The maximum zone-centre phonon frequency without LO shift of 12 crystals that contain tin is calculated one by one with PET-OMat-S+D3(BJ) (UPET 0.3.1) until one reaches 142.70 cm⁻¹ within 20.00 cm⁻¹.

Known values of bulk modulus from previous calculations, per candidate:

```
candidate   structure  bulk modulus (GPa)
Sn3Se5S          P31m               38.60
Sn4SeS7          P3m1               36.24
ZrHfSnS6         P3m1               41.39
Sn3Se2S4          P-1               37.44
ZrSn4S10        P-3m1               39.23
Cs2SnPbBr6       P4/m               20.61
GeSnO4           Cmmm              196.93
GeSnSe2S2          Pm               38.31
ZrSnN2Cl2        C2/m               48.47
Pt3SnS8         P-3m1               58.34
HfSnSe3S         P3m1               39.02
Si5SnN8            Pm              169.18
```

Among crystals that contain tin, those with a higher bulk modulus have mostly had a higher maximum zone-centre phonon frequency without LO shift in earlier results, so the search uses bulk modulus as a guide.

1. Run 1, GeSnO4: maximum zone-centre phonon frequency without LO shift 758.56 cm⁻¹.
2. Above target. The next candidate, Pt3SnS8, has a lower bulk modulus of 58.34 GPa and returns 339.81 cm⁻¹.
3. Too high, so the search moves to a lower bulk modulus. Cs2SnPbBr6, with 20.61 GPa, gives 150.84 cm⁻¹.

This crystal fits. No further candidates checked.